## Searching over pressure for a target density in Zn2TeSe (P3m1)

I looked for the pressure at which Zn2TeSe (P3m1) has a density of 5.95 g/cm³, allowing 0.02 g/cm³ either way, and used Stillinger-Weber in LAMMPS for every run. The available settings are 0, 2, 4, 6 and 8 GPa. No runs are possible between or beyond these values.

My first run was at 0 GPa. It gave 5.46 g/cm³. At this point the result was too low. It is known that pressure raises the density, and that told me which side to search on. The next setting was 4 GPa, with a result of 5.72 g/cm³. Drawing a straight line through the last two results, I expected the target near 7.5 GPa. The closest setting I could use was 8 GPa, which gave 5.94 g/cm³. Since this lies within the tolerance, no further runs were needed. The search took three runs in total.